Biaxial strain in the (0001) plane as a means of setting the mean nearest-neighbour distance of SiC (wurtzite)

The aim is to find the biaxial strain in the (0001) plane that brings the mean nearest-neighbour distance of SiC (wurtzite) to 1.8609 Å with a tolerance of 0.0020 Å. Calculations are carried out at the LDA level in SIESTA. The search is restricted to the discrete settings -1.5, -0.75, 0, +0.75 and +1.5 %.

At 0 %, the first run returns 1.8775 Å.

The present value is too high. Because stretching a crystal usually moves its atoms apart, the appropriate next setting is −1.5 %, and this yields 1.8570 Å.

The target lies between the results at −1.5 % and 0 %, so the next run is at −0.75 %, which yields 1.8672 Å.

Neither of the neighbouring settings −1.5 % and −0.75 % reproduces 1.8609 Å within the tolerance, although their results lie on either side of it. The closest value, 1.8570 Å, is that of −1.5 %. A linear estimate between the two places the target at about −1.21 %.